Calculations with PBEsol in GPAW are used to identify which of 11 crystals of space group I-4 has an effective electron mass of 0.62 mₑ, within 0.02 mₑ. The candidates are treated one at a time. The crystal structures used here had previously been relaxed with r2SCAN.

The following table lists the minimum direct gap of the candidates, taken from earlier calculations.

```
candidate	minimum direct gap (eV)
LiPbBO4	1.833
YGa2InN4	1.611
Li2BeSnS4	2.497
Be2SiSnP4	1.228
HfSnS4	1.536
TiSnS4	1.147
Ga2CuAuS4	0.341
YScGa2N4	2.671
Cd2SiSnP4	1.094
BeAg2SnS4	0.897
MgCdSn2P4	0.815
```

Among crystals of space group I-4, a larger minimum direct gap has mostly gone with a larger effective electron mass in earlier results, and the search makes use of this.

1. The first crystal calculated is Ga2CuAuS4, with the result 0.07 mₑ.
2. This is too low, so a crystal with a larger minimum direct gap is taken next: LiPbBO4, whose minimum direct gap is 1.833 eV. It gives 0.62 mₑ.

The search is complete, since this crystal meets the target, 0.62 mₑ.